Which of the crystals of space group P4mm has the required formation energy

The task is to find which of 17 crystals of space group P4mm has a formation energy of -2.32 eV/atom, within 0.08 eV/atom. The formation energy is computed with rev-vdW-DF2 in VASP, one candidate at a time. For each candidate the mean atomic mass is known in advance. The values are as follows.

```
candidate    mean atomic mass (u)
MgZn2Sn3O6                  50.60
MnZnO2                      38.08
TiSbO3                      43.52
AgSn2SbBr8                  92.19
Cr2GePbO6                   47.98
GaTlO2                      76.53
CaSn2PbI4F4                 89.02
ZnCdSn2O4                   59.90
Cr2SiPbO6                   43.53
MgCuSe2                     61.45
LiAlO2                      16.48
ZnCuSnO3                    49.27
Cd3SnTe2Se2                108.64
CdCu2PbO4                   63.84
CoSbS3                      55.37
TaCuRhRu                   112.12
ZnSn3O4                     60.69
```

In earlier results for crystals of space group P4mm, candidates with a higher mean atomic mass mostly showed a higher formation energy. That trend guides the selection here.

We start with AgSn2SbBr8. It gives -0.65 eV/atom. To bring the value down toward the target, we try a lower mean atomic mass. MnZnO2, at 38.08 u, gives -1.21 eV/atom. That is above the target, so the next candidate should have a lower mean atomic mass: LiAlO2, whose mean atomic mass is 16.48 u. It gives -2.38 eV/atom. This is close enough to the target, and the search among the candidates ends here after three runs.